Which of 11 crystals of three elements has a volume per atom of 42.64 Å³, within 0.30 Å³, is settled here by calculating the candidates one after another with MACE-MPA-0 in MACE 0.3.16. Listed below is the mean atomic mass of each candidate, which is already known.

| candidate | structure | mean atomic mass (u) |
|---|---|---|
| MnRuP2 | Pmn2_1 | 54.5 |
| Pd4Si3Ge | Pm | 72.8 |
| CsLiTe2 | P6_3/mmc | 98.8 |
| AlB2N3 | Imm2 | 15.1 |
| BaMnO3 | P6_3/mmc | 48.1 |
| NiBiO3 | P4mm | 63.1 |
| SiCO4 | P1 | 17.3 |
| EuAl9Co2 | P6/mmm | 42.7 |
| SrNb2O6 | P4/mmm | 41.0 |
| Li2PdO2 | Immm | 30.5 |
| Zr3CN | R32 | 59.9 |

For crystals of three elements, earlier results indicate that a higher mean atomic mass usually comes with a larger volume per atom. The search uses this as a guide.

1. For SrNb2O6, the first candidate, the volume per atom comes out as 14.30 Å³.
2. With the value too low, CsLiTe2 follows, having a higher mean atomic mass of 98.8 u. It gives 42.45 Å³.

Here the tolerance is met, and this crystal is the one that was looked for.